Target: mean nearest-neighbour distance of Mg2Si (antifluorite) equal to 2.68 Å (tolerance 0.01 Å). Varied: shear strain between [001] and [110]. Method: LDA, SIESTA. Runs exist for 0, +1.5, +3 and +4.5 % only. Other settings are not covered.

A first calculation at 0 % gives 2.73 Å. After the first run, at a boundary setting, the value exceeded the target. The search continues on the one remaining side with +1.5 %, which yields 2.71 Å. The change was in the right direction but short of the target. At +3 %, the result is 2.70 Å. The value moved toward the target but did not reach it, so +4.5 % is tried next. It gives 2.68 Å. The result matches 2.68 Å within the tolerance. The search ends after four runs.